**Candidate search by density across crystals of space group P4/mmm that contain silicon**

To find which of 14 crystals of space group P4/mmm that contain silicon reaches a density of 9.133 g/cm³ (within 0.400 g/cm³), candidates were run one by one with PBE in VASP. Known values of mean atomic mass for all candidates are given in the following table.

| candidate | mean atomic mass (u) |
|---|---|
| Co3NiSi8 | 38.3 |
| Lu4SiF | 124.5 |
| Ti2Si3 | 36.0 |
| VSi | 39.5 |
| CaSiN | 27.4 |
| Si2C3 | 18.4 |
| Si2N | 23.4 |
| MgSi | 26.2 |
| Co5RuSi6 | 47.0 |
| W4Si | 152.7 |
| W3SiGe | 130.4 |
| Si3As | 39.8 |
| PdW2Si5 | 76.8 |
| CoRu3Si4 | 59.3 |

Among crystals of space group P4/mmm that contain silicon, a higher mean atomic mass has mostly gone with a higher density in earlier results, and the search uses this as a guide.

A first calculation for Co5RuSi6 returns 6.990 g/cm³. Next, CoRu3Si4, picked for its higher mean atomic mass of 59.3 u because the last value was too low. It returns 8.033 g/cm³. From the last two results, a linear estimate calls for a mean atomic mass of roughly 72.3 u. Next is PdW2Si5, with 76.8 u, returning 9.059 g/cm³. That matches the target of 9.133 g/cm³, and the search ends after three runs.